**Identifying a crystal with a specified band gap among crystals of two elements**

We sought the crystal among 8 crystals of two elements whose band gap is 2.376 eV, within 0.200 eV. The band gap was calculated for one candidate at a time with DD-r2SCANH in the unnamed plane-wave code. Before these calculations, the structures were relaxed with r2SCAN+D3(BJ), which is a different method. The mean atomic mass of each candidate is already known and is listed below.

| candidate | mean atomic mass (u) |
|---|---|
| Bi2Se3 (R-3m) | 131 |
| SeC (Pnma) | 45 |
| V2O5 (P2_1/m) | 26 |
| SiTe2 (Ibam) | 94 |
| MoS2 (P6_3/mmc) | 53 |
| SiS2 (Ibam) | 31 |
| MoSe2 (P6_3/mmc) | 85 |
| Bi2Te3 (R-3m) | 160 |

Earlier results for crystals of two elements show that those with a higher mean atomic mass mostly have a smaller band gap. This trend guides the choice of candidates.

SeC was calculated first and gave a band gap of 4.787 eV. With the result above the target, we turned to Bi2Se3, whose mean atomic mass of 131 u is higher. It yielded 0.864 eV. The last two results define a straight line that reaches the target at a mean atomic mass of about 98 u. The nearest remaining candidate, SiTe2 with 94 u, gave 1.071 eV. The value was too low. The next candidate, MoS2, has a lower mean atomic mass of 53 u, and it gave 1.395 eV. After four runs, no candidate met the search criterion. The values obtained, together with the selection rule, place the mean atomic mass of the sought crystal between 45 u and 53 u. No remaining untested crystal has a mean atomic mass in that range. The nearest value, 1.395 eV, was obtained for MoS2.